The question is which strain along [001] under uniaxial stress brings the mean nearest-neighbour distance of AlGa3O6 (Cm) to 1.892 Å, within 0.001 Å. Calculations with GFN1-xTB in tblite 0.8.0 answer it. The set of possible settings is limited to -1, 0, +1 and +2 %.

The first run, at +1 %, gives 1.888 Å. The value so far is too low. It is known that stretching a crystal usually moves its atoms apart. This points to +2 %. The run there gave 1.892 Å. The value falls inside the tolerance. The search took two runs in all.